Finding the right thickness of a film with (11-20) faces for a chosen mean nearest-neighbour distance in AlGa3Sb4 (P3m1)

At which thickness of a film with (11-20) faces does the mean nearest-neighbour distance of AlGa3Sb4 (P3m1) reach 2.6300 Å, within 0.0008 Å? Calculations with PET-OMAD-S in UPET 0.3.1 can answer this. Runs were possible at a fixed set of settings only. These were 4.3, 6.5, 8.6 and 10.8 Å.

A first calculation at 8.6 Å gives 2.6279 Å. The result is below the target. We need a second point to learn the direction. At 4.3 Å, we get 2.6037 Å. Wrong direction. We switch to 10.8 Å and get 2.6298 Å. The value is within the tolerance. No further runs are needed.

For reference, the table shows each run from the search above, in the order they were made.

| thickness (Å) | mean nearest-neighbour distance (Å) |
|---|---|
| 8.6 | 2.6279 |
| 4.3 | 2.6037 |
| 10.8 | 2.6298 |